The aim is to find the strain along [0001] under uniaxial stress at which Si3Ge2Sn5 (R3m) has a volume per atom of 27.750 Å³, to within 0.020 Å³. The runs use GFN1-xTB in tblite. The available settings are -1.5, 0, +1.5 and +3 %, and no others.

The first run, at 0 %, gives 27.862 Å³. So far the result is too high. We know that stretching a crystal usually gives it more volume. That points to -1.5 %, which gives 27.747 Å³. Good enough. The search is finished. For exactly 27.750 Å³, interpolation between the runs gives roughly -1.46 %.